Target: a mean nearest-neighbour distance of 2.543 Å for Ge3Sn (R3m), within 0.002 Å. Parameter: biaxial strain in the (11-20) plane. Method: PET-MAD-S 1.6 in UPET 0.3.1. Settings other than -1, 0, +1 and +2 % cannot be run.

The first run, at 0 %, gives 2.518 Å.

Stretching a crystal usually moves its atoms apart, and the value so far is too low. The next run accordingly uses +2 % and yields 2.542 Å. The deviation from the target is within the tolerance, which ends the search.